Goal: find the biaxial strain in the (010) plane at which Ni3Cu5 (P2/m) has a density of 9.09 g/cm³ (±0.01 g/cm³). All runs used SevenNet-0 in SevenNet 0.13.0. Runs are only available at -1.5, -0.75, 0, +0.75 and +1.5 %.

Starting at 0 %: 8.98 g/cm³. So far the result is too low. Because stretching a crystal usually lowers its density, the setting moves to -1.5 %, which gives 9.09 g/cm³. Close enough to 9.09 g/cm³, so that ends the search after two runs.